The question is which of 10 crystals of space group P-4m2 has a Fermi velocity of 4.3 ×10⁵ m/s, within 0.1 ×10⁵ m/s. The Fermi velocity is calculated one candidate at a time with SCAN in VASP 6.6.1. The known mean atomic mass of each candidate is given in the following table.

| candidate | mean atomic mass (u) |
|---|---|
| InAuP2 | 93.4 |
| VWC2 | 64.7 |
| GeSnPb2 | 151.4 |
| BSbN2 | 40.1 |
| Al2AsN | 35.7 |
| MoSiC2 | 37.0 |
| TiWC2 | 63.9 |
| Sb2AsN | 83.1 |
| WGeC2 | 70.1 |
| InAuSb2 | 138.8 |

For crystals of space group P-4m2, earlier results link the mean atomic mass and the Fermi velocity. Where the mean atomic mass is higher, the Fermi velocity is mostly higher. This guides the selection. The search begins with InAuP2, which gives a Fermi velocity of 6.7 ×10⁵ m/s. The value is above the target. The next candidate needs a lower mean atomic mass. Al2AsN has 35.7 u and gives 4.3 ×10⁵ m/s. This crystal meets the requirement. The search ends after two runs.